**Pressure as a means of setting the minimum direct gap of Na2S (P6_3/mmc)**

The aim is to identify the pressure for which Na2S (P6_3/mmc) exhibits a minimum direct gap of 3.364 eV within 0.040 eV. The calculations employ G0W0@PBE as implemented in VASP 6.6.1. The geometries used here were obtained from an earlier relaxation with PBE. The set of settings at which runs were possible comprises 0, 2, 4 and 8 GPa and no others.

We begin at 8 GPa, which gives 3.980 eV. A result that is too high at the outermost setting leaves only one direction open. The subsequent run therefore used 4 GPa, for which the value was 3.606 eV. The straight line through the preceding two runs meets the target at roughly 1.4 GPa. At the nearest available setting, 2 GPa, the result is 3.391 eV. With this result inside the tolerance, the search is complete after three runs in total.